# Among films with (100) faces, a crystal with the wanted work function

We search 8 films with (100) faces for a work function of 3.751 eV, within 0.060 eV, and calculate the work function for one candidate at a time with PBE in SIESTA 5.4.2.

From earlier calculations, I already know the mean nearest-neighbour distance of every candidate:

| candidate | crystal structure | film | mean nearest-neighbour distance (Å) |
|---|---|---|---|
| LaCo2B2(100) | I4/mmm | 3.6 Å | 2.09 |
| LiCu3(100) | I4/mmm | 7.3 Å | 2.51 |
| LaPd2Ge2(100) | I4/mmm | 6.6 Å | 2.65 |
| HfCo2Si2(100) | I4/mmm | 7.4 Å | 2.35 |
| ZrCo2Si2(100) | I4/mmm | 7.4 Å | 2.36 |
| Ni2PI(100) | Pmn2_1 | 5.2 Å | 2.29 |
| RuO2(100) | – | 11 Å, O at the surface | 1.94 |
| IrWO4(100) | P-42_1m | 6.9 Å | 1.91 |

To choose the next candidate, I rely on earlier results for films with (100) faces: those with a larger mean nearest-neighbour distance mostly have a smaller work function. The first candidate is RuO2(100), and its work function is 5.718 eV. This is above the target, so we pick a crystal with a larger mean nearest-neighbour distance next: LaPd2Ge2(100), with a mean nearest-neighbour distance of 2.65 Å. It gives 3.716 eV. The search stops here, after two runs, because this crystal meets the target closely enough.